Which of 16 crystals of two elements has a mean nearest-neighbour distance of 2.579 Å, within 0.040 Å? We calculate the mean nearest-neighbour distance with PET-OMat-S in UPET 0.3.1, one candidate at a time. We already know the mean atomic mass of all candidates. They are listed below.

```
candidate,structure,mean atomic mass (u)
V2Ni,antifluorite,53.5
MnB2,P6/mmm,25.5
Co7Cu,P4/mmm,59.5
VSi,Cmmm,39.5
Ni3Sn,P6_3/mmc,73.7
SiGe,Iba2,50.4
AlRh,NiAs type,64.9
SnO2,rutile,50.2
Hf5Ge3,P6_3/mcm,138.8
PdP2,Pa-3,56.1
InN,wurtzite,64.4
Au2S,Pn-3m,142.0
AlCd2,I4/mmm,83.9
BaSn,Cmcm,128.0
AlSe,I4/mmm,53.0
VBe12,I4/mmm,12.2
```

For crystals of two elements, a higher mean atomic mass mostly goes with a larger mean nearest-neighbour distance, according to earlier results. This helps us decide which candidate to try.

First we calculate VBe12 and obtain 2.149 Å. The value is too low, so we choose Co7Cu, which has a higher mean atomic mass of 59.5 u. The calculation gives 2.480 Å. The last two results, joined by a straight line, point to a mean atomic mass of about 73.6 u. Among those left, Ni3Sn is closest at 73.7 u. It gives 2.565 Å. This is within the tolerance, so this crystal is the one we were looking for.